The question is at which biaxial strain in the (0001) plane the effective hole mass of Li2GeTeO6 (R3) reaches 2.21 mₑ, within 0.02 mₑ. I answer it with PBE+D3(BJ) calculations in CP2K. The crystal structures were relaxed beforehand with PBE. I can run the calculations only at the following settings: -1, 0, +1 and +2 %.

I begin with a run at 0 % and obtain 2.05 mₑ. With the value below the target and only one run done, I probe at +2 %. The result is 2.40 mₑ. From a straight line through the last two results, I expect the target near +0.9 %. At +1 %, the nearest setting I can use, the result is 2.21 mₑ. The result lies within the tolerance. I end the search after three runs.